Calculations with PBE in VASP are made for one candidate at a time, to find which of 10 crystals of space group Amm2 has a volume per atom of 36.79 Å³ within 1.00 Å³. Known values of the mean atomic mass are given for all candidates in the following table.

```
candidate       mean atomic mass (u)
Al3InP4                         40.0
Ba5Co17Si8                      63.8
Sr4Bi2PN                       101.7
Ti3Nb2VN6                       38.7
HfAlCo                          88.1
CuAg11Sn4                      107.8
FeNiB2                          34.0
CsRb3Pd2Bi2As2                 117.0
NaLaHf2Se6                      99.3
CsRbPdBiAs                     121.7
```

Earlier results for crystals of space group Amm2 indicate that a higher mean atomic mass mostly comes with a larger volume per atom, and the candidates are chosen with this in mind.

As the first candidate, CuAg11Sn4 is calculated, and its volume per atom comes out as 19.05 Å³. As the value is too low, CsRbPdBiAs is calculated next, its mean atomic mass being higher at 121.7 u. The result is 37.63 Å³. The target is met by this crystal, so no further candidates are examined.